A search for effective hole mass among crystals of space group P3m1

Target: an effective hole mass of 0.457 mₑ, within 0.009 mₑ. Candidates: 8 crystals of space group P3m1. Method: LDA in ABINIT 10.8.3, one calculation per candidate. The structures used here had been relaxed beforehand with a different method, PBEsol.

Here is the minimum direct gap for each candidate, taken from earlier calculations.

```
candidate	minimum direct gap (eV)
Al4SbAs3	0.47
MgZnSeS	1.51
HfSi5C6	1.08
ScAl2InN4	1.62
Al3AsP2	2.28
YAl2InN4	1.38
ZrSi5C6	0.69
MgZnSe2	1.45
```

In earlier results for crystals of space group P3m1, a larger effective hole mass mostly came with a larger minimum direct gap, so the minimum direct gap serves as a guide.

The search opens with ZrSi5C6, and the result is 0.274 mₑ.

That is too low, so a crystal with a larger minimum direct gap is next: MgZnSeS, whose minimum direct gap is 1.51 eV. It gives 0.487 mₑ.

By a straight line through the two latest points, the target corresponds to a minimum direct gap of about 1.39 eV. We pick YAl2InN4, at 1.38 eV, and get 0.488 mₑ.

The result for YAl2InN4 moved away from the target, against the rule of thumb, so minimum direct gap is not all that counts. The search goes on. Since the result is too high, the next candidate has a smaller minimum direct gap. We choose HfSi5C6 (1.08 eV) and obtain 0.456 mₑ.

This is the crystal we were looking for, found after four runs.